## Finding the biaxial strain in the (0001) plane that gives Mn2P2Se3S3 (R3) a target minimum direct gap

Our aim is a minimum direct gap of 1.06 eV for Mn2P2Se3S3 (R3), within 0.01 eV. The setting to vary is the biaxial strain in the (0001) plane, and each run is a rev-vdW-DF2 calculation in VASP 6.6.1. Runs can be done at 0, +1, +2 and +3 %, but not at any setting in between or beyond.

Our starting point is 0 %, which gives 0.97 eV. Starting at one end of the range gave a value below what we want. From here the search can only go one way, so we try +2 %. The result is 1.03 eV. From a straight line through the two latest results, the target should be reached at about +3.0 %. Running at +3 %, the nearest option, gives 1.06 eV. That is close enough to the target of 1.06 eV, so the search ends after three runs.